Aim: a crystal among 10 crystals of space group P6_3/mmc that contain carbon with an elastic constant C11 of 379.74 GPa, within 7.00 GPa. Method: r2SCAN in the unnamed plane-wave code, one candidate at a time. For each candidate the mean nearest-neighbour distance is available from earlier calculations and is listed here.

<table>
<tr><th>candidate</th><th>mean nearest-neighbour distance (Å)</th></tr>
<tr><td>Zr2HfC</td><td>2.5434</td></tr>
<tr><td>Al2GeC</td><td>2.2418</td></tr>
<tr><td>Zr2RuC</td><td>2.4313</td></tr>
<tr><td>Zr2AlC</td><td>2.4863</td></tr>
<tr><td>V4SiC3</td><td>2.1005</td></tr>
<tr><td>Zr2InC</td><td>2.5224</td></tr>
<tr><td>Nb3AlC2</td><td>2.3059</td></tr>
<tr><td>Ti3SiC2</td><td>2.2057</td></tr>
<tr><td>Ta4SiC3</td><td>2.2625</td></tr>
<tr><td>Zr2SnC</td><td>2.5114</td></tr>
</table>

In earlier results for crystals of space group P6_3/mmc that contain carbon, the ones with a larger mean nearest-neighbour distance have mostly shown a lower elastic constant C11. This guides which candidate I try next.

I begin with Zr2SnC and obtain an elastic constant C11 of 245.89 GPa. The value is below the target. I move to Al2GeC, whose mean nearest-neighbour distance is smaller (2.2418 Å), and obtain 292.55 GPa. The last value is too low. I continue with V4SiC3, whose mean nearest-neighbour distance of 2.1005 Å is smaller, and get 445.36 GPa. The linear estimate points to a mean nearest-neighbour distance of about 2.1612 Å. I take Ti3SiC2, whose mean nearest-neighbour distance of 2.2057 Å is nearest among the remaining ones, and get 383.92 GPa. The result is close enough to 379.74 GPa, so this crystal is my answer.